Question: which strain along [110] under uniaxial stress gives YS (rock salt) a volume per atom of 21.16 Å³, to within 0.01 Å³? Runs with VASP 6.6.1 at the PBE level settle it. We can run at -1, 0, +1 and +2 % and at no other setting.

A first calculation at 0 % yields 21.11 Å³. Because stretching a crystal usually gives it more volume, a result that is too low points to +2 %. That run gives 21.22 Å³.

A linear estimate from the last two runs puts the target at about +0.9 %, so we run the closest setting, +1 %, and get 21.16 Å³. That is within tolerance, so no further run is needed. The search took three runs.